Finding the thickness of a film with (110) faces that gives GaP (zinc blende) a chosen minimum direct gap

For GaP (zinc blende), we look for the thickness of a film with (110) faces that gives a minimum direct gap of 1.642 eV, to within 0.010 eV. Each run is an LDA calculation in CP2K 2026.2. Only the settings 3.9, 7.8, 11.7 and 15.6 Å are open to calculation, and no values in between can be tried.

The search opens with a run at 3.9 Å, which gives 2.019 eV. Starting at an end of the range gave a value that was too high. That leaves a single direction to search in, and the next choice is 11.7 Å. It yields 1.647 eV. That is close enough to the target of 1.642 eV, so we stop.